## Tuning the quasiparticle mass enhancement of Co7Pt (Fm-3m) by biaxial strain in the (001) plane

This exercise finds the biaxial strain in the (001) plane giving Co7Pt (Fm-3m) a quasiparticle mass enhancement of 2.531, within 0.020. All runs are PBEsol+DMFT calculations in w2dynamics. Structure relaxation was done separately, with PBEsol, before these runs. The calculations assume a paramagnet at 600 K. The choice of settings is limited to 0, +1, +2 and +3 %.

Starting at 0 % gives 2.309.

The first result, taken at an end of the range, was too low. This leaves only one direction open. Running with +2 % gives 2.527. This falls within the tolerance. The search is complete after two runs.